# A crystal with a specified elastic constant C44 from among crystals of space group R3m

To find a crystal among 11 crystals of space group R3m with an elastic constant C44 of 13.4 GPa (within 3.0 GPa), candidates were calculated one after another at the PET-OMat-S level using UPET.

Earlier calculations provide the volume per atom for every candidate, as summarized below.

```
candidate    volume per atom (Å³)
Mg7Te5Se2                    32.3
HfCrCN                       10.6
Si3Ge5Sn2                    25.0
AlHgSbS                      28.7
Mg2Hg2TeSe3                  30.6
In4CdP4Se                    27.1
TiCoPt3Si10                  15.7
Sn4Te3S5                     28.3
Al2Ga3BiAs4                  25.5
Zr2Co2SbP                    17.1
CoNiSi2Ge2                   14.1
```

For crystals of space group R3m, earlier results indicate that the elastic constant C44 is mostly lower where the volume per atom is larger. We use this to guide the choice.

For the first candidate, Sn4Te3S5, the calculation gives 16.9 GPa. The value lies above the target, and the next candidate, AlHgSbS, has a larger volume per atom of 28.7 Å³. It yields 20.6 GPa. The value for AlHgSbS departs further from the target, against the expected trend, so the volume per atom is evidently not the only factor. Being too high, this led us to a candidate with a larger volume per atom, namely Mg2Hg2TeSe3 (30.6 Å³), for which the calculation gives 11.4 GPa. With this result, the search has found the crystal it was looking for, after three runs.